### Locating the strain along [100] under uniaxial stress at which BeO (P4_2/mnm) attains a given volume per atom

The aim was to find the strain along [100] under uniaxial stress for which BeO (P4_2/mnm) has a volume per atom of 7.12 Å³, to a tolerance of 0.01 Å³. Calculations were carried out with PBEsol in VASP. Runs are available at -3, -2, -1 and 0 % and at no other settings.

At 0 %, the initial run gave a value of 7.16 Å³. It is known that stretching a crystal usually gives it more volume. With the current value too high, the search moved to −1 %, where the result was 7.12 Å³. With this value inside the tolerance, the search was concluded.